# How a crystal with a target band gap is picked out from crystals that contain sodium

The task is to find which of 11 crystals that contain sodium has a band gap of 4.8 eV, within 0.1 eV. For this, the band gap of one candidate after another is calculated with HSEsol, using VASP. The crystal structures used here had been relaxed beforehand with a different method, PBE.

The mean atomic mass of each candidate is already known and is listed in the following table.

| candidate | mean atomic mass (u) |
|---|---|
| Na12CuAgAu2O8 (Amm2) | 40.38 |
| CsNa2BO3 (Pmmn) | 33.96 |
| Na2LiFeF6 (P-3m1) | 22.28 |
| NaSrIn3P4 (P-43m) | 64.33 |
| RbNa2BO3 (Pmmn) | 27.18 |
| Na3Li4AgS4 (P-43m) | 27.74 |
| NaYbS2 (R-3m) | 65.04 |
| NaLiHfWO6 (R3) | 48.83 |
| NaCrSe2 (R-3m) | 58.23 |
| KNaTe (half-Heusler) | 63.23 |
| NaCaIn3P4 (P-43m) | 59.05 |

For crystals that contain sodium, the mean atomic mass and the band gap have mostly moved in opposite directions in earlier results: a higher mean atomic mass went with a smaller band gap. The next candidate is chosen on this basis.

First, NaYbS2 is calculated, and a value of 3.2 eV is found. The result lies below the target. For this reason NaLiHfWO6 is taken next, as its mean atomic mass is lower (48.83 u). A value of 3.9 eV is obtained. If a straight line is drawn through the last two results, the target is expected at a mean atomic mass of about 27.99 u. The closest candidate left is Na3Li4AgS4 (27.74 u), for which 3.2 eV is obtained. With Na3Li4AgS4, the search has moved away from the target, contrary to the rule of thumb. Mean atomic mass is thus only a rough guide, and further candidates are tried. A lower mean atomic mass should bring the value up, so Na2LiFeF6 is chosen, with 22.28 u. Its result is 4.8 eV. The crystal that was sought has thus been found.